This study identifies, by calculation, the biaxial strain in the (001) plane required for the volume per atom of Ta2Nb2Al10CuAg (I4/mmm) to equal 16.099 Å³ within 0.050 Å³. All runs use PET-MAD-S 1.6 as implemented in UPET 0.3.1. The settings considered here are limited to 0, +1, +2 and +3 %.

At +1 %, the first run returns 16.015 Å³. The present value is too low. Because stretching a crystal usually gives it more volume, the appropriate next setting is +3 %, and this yields 16.470 Å³. The results at +1 % and +3 % bracket the target. A run at +2 %, lying between the two, returns 16.247 Å³. The target of 16.099 Å³ lies between the results for the adjacent settings +1 % and +2 %, yet neither falls within the tolerance. The closer of the two is +1 %, at 16.015 Å³, and linear interpolation places the target at approximately +1.4 %.

The table below collects every run reported here, in the sequence in which it was performed.

```
strain (%)  volume per atom (Å³)
1                         16.015
3                         16.470
2                         16.247
```